The search is for one of 11 crystals of three elements with an effective electron mass of 0.31 mₑ, give or take 0.01 mₑ. Each candidate is calculated in turn with PBE+D3(BJ) in CP2K 2026.2. Previous calculations provide a starting point: the band gap of each candidate, shown here.

| candidate | band gap (eV) |
|---|---|
| AlGa2P3 (P6_3mc) | 1.5 |
| CaMg2Bi2 (P-3m1) | 0.6 |
| Cs5RbI6 (P-3m1) | 3.9 |
| CsRbI2 (P4/mmm) | 3.5 |
| AlCuS2 (I-42d) | 1.8 |
| GaIn3S4 (Pm) | 0.7 |
| GaB4P5 (Cm) | 0.4 |
| GaInS2 (R3m) | 0.9 |
| Ga2AsP (Cm) | 1.0 |
| Cs3KF4 (Pm-3m) | 5.1 |
| RbAgCl2 (P-3m1) | 2.4 |

For crystals of three elements, earlier results show that band gap and effective electron mass tend to rise together: a larger band gap mostly means a larger effective electron mass. We use this to pick the next candidate. Cs5RbI6 goes first, and its effective electron mass comes out at 0.35 mₑ. The value lies above the target. A crystal with a smaller band gap should help, so CsRbI2 (3.5 eV) is next, giving 0.31 mₑ. That settles it: this crystal is the one we were after.